# How the in-plane stress of CdGeP2 (I-42d) depends on biaxial strain in the (001) plane

The question is at which biaxial strain in the (001) plane the in-plane stress of CdGeP2 (I-42d) reaches −0.471 GPa, within 0.100 GPa. I answered it with PBE0 calculations in the unnamed plane-wave code. The runs are limited to -1, -0.5, +0.5 and +1 %.

The first run, at −1 %, gives −1.084 GPa. The current value is too low. The relevant fact here is that more stretching needs more tensile stress. Following it, the next setting is +0.5 %. That run gives 0.512 GPa. A linear estimate through the last two runs points to about −0.42 %. −0.5 % is the nearest setting available, and it gives −0.532 GPa. That result meets the target within the tolerance. No further runs are needed.